## A target mean nearest-neighbour distance among crystals of space group P-3m1 that contain gold

The question is which of 12 crystals of space group P-3m1 that contain gold reaches a mean nearest-neighbour distance of 2.819 Å, to within 0.030 Å. Each candidate is calculated in turn using PBEsol in VASP.

Each candidate's mean atomic mass is known in advance and is given in the following table.

```
candidate     mean atomic mass (u)
CoAu5Sn6                       146
In3Ag2Au3Pd4                   131
NaAuO2                          63
InAu2BiO4                       98
In3Au2                         148
CoCu2Au3Sn6                    124
GaAu2BiO4                       92
AlAu2BiO4                       87
Hf3Zn2Au                       144
Ni6Cu2AuSn3                     86
Ag2AuCl3                        87
NdAuPb                         183
```

Earlier results for crystals of space group P-3m1 that contain gold show that those with a higher mean atomic mass mostly have a larger mean nearest-neighbour distance. This was used to guide the choice of the next candidate.

The first candidate is NaAuO2, and its mean nearest-neighbour distance comes out as 2.297 Å. The value lies below the target. The next candidate, CoCu2Au3Sn6, has a higher mean atomic mass of 124 u and gives 2.633 Å. A straight line through the last two results puts the target at a mean atomic mass of about 158 u. Of the remaining candidates, In3Au2 comes nearest (148 u), and it gives 2.804 Å. This crystal meets the target within the tolerance, which ended the search after three runs.